The pressure at which the lattice parameter b of Al2GaPtRu2 (Cmmm) reaches 12.503 Å, within 0.009 Å, was determined by calculations with PBE in VASP. No runs can be made at settings other than 0, 2.5, 5, 7.5 and 10 GPa.

The first run, at 0 GPa, gave 12.684 Å.

Because the result so far was too high and pressure usually shortens the lattice parameters, 5 GPa was chosen next. It gave 12.590 Å.

By a linear estimate through the last two runs, about 9.6 GPa would be needed. At 10 GPa, the nearest setting available, 12.506 Å was obtained.

The target of 12.503 Å is met within the tolerance, so no further runs were needed.